Using HSE06@PBE in GPAW 26.7.0, we look for the biaxial strain in the (0001) plane that brings the band gap of SnS2 (CdI2 type) to 2.127 eV, within 0.003 eV. Before these calculations, we relax the crystal structures with PBE+D3(BJ). We treat the settings as a discrete list: -1.6, -0.8, 0, +0.8 and +1.6 %. A run at any value outside this list is not possible.

At +0.8 %, our first run yields 1.945 eV. The result is below the target. To find the direction, we run at 0 % as well, and obtain 2.041 eV. A linear estimate from the last two runs points to about -0.72 %. We run at -0.8 %, the closest setting we have, and get 2.117 eV. We are moving toward the target, but too slowly. A run further on, at -1.6 %, gives 2.134 eV. The target, 2.127 eV, lies between the results for -1.6 % and -0.8 %, but neither is within the tolerance. The closest is -1.6 %, with 2.134 eV. A straight line between the two results reaches the target at about -1.27 %.

Here are all the runs from this section, in the order we carried them out.

| strain (%) | band gap (eV) |
|---|---|
| 0.8 | 1.945 |
| 0 | 2.041 |
| -0.8 | 2.117 |
| -1.6 | 2.134 |